The aim is to find the biaxial strain in the (0001) plane that brings the volume per atom of WMoSe2S2 (P-6m2) to 18.1 Å³, to within 0.1 Å³. Calculations use rev-vdW-DF2 in VASP. We can run at -3.6, -2.4, -1.2 and 0 % only.

The first run, at 0 %, gives 19.2 Å³. It is known that stretching a crystal usually gives it more volume. As the current value is too high, the search moves to -2.4 % and obtains 18.5 Å³. Next, a linear estimate: about -3.8 %. The nearest available setting is -3.6 %, and it gives 18.1 Å³. Since this falls within the tolerance, no further run is needed.